The search covers 12 crystals that contain oxygen. Goal: a minimum direct gap of 4.3 eV, within 0.1 eV. Each candidate is run separately with PBEsol0 in the unnamed code. These calculations used structures already relaxed with PBE. Known in advance, the mean atomic mass of each candidate is listed below:

| candidate | structure | mean atomic mass (u) |
|---|---|---|
| LaLu2BiO6 | P-3m1 | 79.38 |
| KBiO2 | R-3m | 70.02 |
| SrTi2PbO6 | Pmm2 | 48.65 |
| YAlO3 | cubic perovskite | 32.78 |
| Ca2ZrTiO6 | I4/m | 31.52 |
| SrCeO3 | P3m1 | 55.15 |
| ZrHfGe2O8 | Cm | 45.25 |
| MgZn2WO6 | I4/m | 43.49 |
| Li2NbBiO6 | R3 | 41.18 |
| Mg2ZnO3 | Immm | 27.00 |
| LuScAl2O6 | P2_1/c | 36.99 |
| Na4SiGeO6 | Cm | 24.06 |

Earlier results for crystals that contain oxygen show that a higher mean atomic mass mostly goes with a smaller minimum direct gap. This guides the choice.

1. First up: LuScAl2O6. Result: 5.3 eV.
2. Above target, so SrCeO3 is chosen for its higher mean atomic mass of 55.15 u. It yields 4.3 eV.

The search ends here, after two runs. This crystal is the one sought.